I ask which of 14 films with (100) faces has an ionisation energy of 6.791 eV, within 0.100 eV, and calculate the ionisation energy one candidate at a time with PBE in VASP. All structures were relaxed with PBEsol prior to the calculations reported here. From earlier calculations, I have the following values of band gap for the candidates.

```
candidate       crystal structure             film  band gap (eV)
In3As2P(100)                 Imm2            8.5 Å            1.0
Hf3SiO8(100)                 Cmmm            9.9 Å            1.8
Cs3I2Br(100)                 Cmmm           15.7 Å            3.4
BaCO3(100)                   C2/m            6.7 Å            3.9
LaTaSi2O8(100)              I-4m2            3.4 Å            1.8
AlBN2(100)                 Pmn2_1           12.7 Å            2.8
Al2O3(100)                   C2/m           17.2 Å            4.3
MgZn4S5(100)                  I-4           17.1 Å            1.7
NaLaCd4P4(100)               P2/m           14.0 Å            1.0
NbAlO4(100)                  C2/m           17.4 Å            3.2
Pb3Te2S(100)               I4/mmm            8.9 Å            0.7
RbNaLi2O2(100)             Pmn2_1            5.2 Å            1.4
Si2Ge3Sn(100)               I-4m2  4.1 Å, H-capped            1.4
ZrHfSe4(100)                I-4m2           10.5 Å            0.5
```

Among films with (100) faces, a larger band gap has mostly gone with a higher ionisation energy in earlier results, and I rely on this to choose among the candidates. A first calculation for NaLaCd4P4(100) yields 4.261 eV. With the result below the target, I move to Cs3I2Br(100), whose band gap of 3.4 eV is larger. The calculation gives 4.766 eV. The result falls short of the target. I therefore choose Al2O3(100), whose band gap is larger at 4.3 eV, and obtain 6.809 eV. This crystal matches the target of 6.791 eV within the tolerance, so it is the one I was looking for. The search took three runs.